CoPtO2 (R-3m): setting the density with the biaxial strain in the (0001) plane

We want to find the biaxial strain in the (0001) plane at which CoPtO2 (R-3m) has a density of 11.66 g/cm³, give or take 0.02 g/cm³. To find it, we run PBE calculations in VASP 6.6.1. The available settings are limited to -2.25, -1.5, -0.75 and 0 %.

The first calculation is done at 0 %. It comes out at 11.29 g/cm³.

Our current value is too low, and stretching a crystal usually lowers its density. The search therefore moves to -1.5 %, which gives 11.54 g/cm³.

From a straight line through the previous two runs, the estimate is about -2.22 %. The next run is at -2.25 %, as near to it as we can get, giving 11.67 g/cm³.

The result falls within the tolerance, so the search is finished after three runs.

To close this part, the table below shows each of the runs in turn, in the order they were made.

```
strain (%)  density (g/cm³)
0                     11.29
-1.5                  11.54
-2.25                 11.67
```